It is to be found which of 12 crystals of four elements reaches a band gap of 0.58 eV to within 0.07 eV. For this, PBE calculations in Quantum ESPRESSO 7.5 are run on one candidate at a time.

For each candidate, the formation energy has been determined in earlier calculations. These values are collected in the table below.

| candidate | structure | formation energy (eV/atom) |
|---|---|---|
| ScIn3Cu4O8 | C2/m | -1.43 |
| ZrTaNbN3 | C2/m | -1.22 |
| Zn4GaInO7 | P6_3/mmc | -1.53 |
| FeCo3Ni3Pt | P4mm | -0.05 |
| ScGaInN3 | I4mm | -0.46 |
| HfTi3As3C | R3m | -0.75 |
| Al3Ga3In2N8 | Pm | -0.60 |
| GaIn2As2N | I-4m2 | -0.03 |
| Cs2AgSbCl6 | Fm-3m | -1.34 |
| BaSrSeO | P4/mmm | -2.05 |
| LaY2ScO6 | R3 | -3.49 |
| Hf3VCN3 | Amm2 | -1.38 |

For crystals of four elements, it is known from earlier results that a higher formation energy mostly goes with a smaller band gap. Candidates are chosen with this in mind. A first calculation was made for BaSrSeO, giving 1.70 eV. That is too high, so the next candidate should have a higher formation energy: ZrTaNbN3, with a formation energy of -1.22 eV/atom. It gives 0.00 eV. According to a straight line through the last two results, a formation energy of about -1.50 eV/atom is needed. The nearest remaining candidate, Zn4GaInO7 (-1.53 eV/atom), gave 0.97 eV. A straight line through the last two results puts the target at a formation energy of about -1.41 eV/atom. Of the remaining candidates, ScIn3Cu4O8 comes nearest (-1.43 eV/atom), and it gave 0.62 eV. Since this crystal meets the target, it is taken as the result of the search, which required four runs.